Among 10 sheets that contain selenium, we looked for one with an interlayer binding energy of 0.347 J/m², within 0.010 J/m². The interlayer binding energy was calculated with PET-OMat-S+D3(BJ) in UPET 0.3.1, candidate by candidate. The table shows the layer spacing of the candidates, as found in earlier calculations.

| candidate | form | layer spacing (Å) |
|---|---|---|
| GaSe | parallel, Se over Ga | 7.9411 |
| Bi2TeSe2 | parallel, Se over Se | 10.7873 |
| PtSeS | turned 180°, Se over Se | 5.1432 |
| HfSe2 | parallel, Se over a deeper Se | 6.0926 |
| Sc2CdSe4 | parallel, Se over Se | 13.6998 |
| WTeSe | turned 180°, Te over W | 6.6627 |
| In2SeS | parallel, Se over S | 8.9138 |
| InSe | parallel, Se over a hollow | 8.2985 |
| GaInSeS | parallel, Se over S | 8.6749 |
| Al2TeSe | turned 180°, Se over a hollow | 8.2359 |

Among sheets that contain selenium, a larger layer spacing had mostly gone with a lower interlayer binding energy in earlier results. We used this to choose.

1. We started with WTeSe. It gave 0.567 J/m².
2. This was too high. We picked Bi2TeSe2, with a larger layer spacing of 10.7873 Å. The result was 0.178 J/m².
3. Fitting a straight line to the last two results gave a layer spacing of about 8.9954 Å. The next run was on In2SeS, with 8.9138 Å. The value was 0.183 J/m².
4. Too low. The next candidate needed a smaller layer spacing. GaSe had 7.9411 Å and gave 0.287 J/m².

The search ended without a match. The results so far and the search rule put the wanted layer spacing between 6.6627 Å and 7.9411 Å. No untried candidate lay in that range. The closest result was that of GaSe, at 0.287 J/m².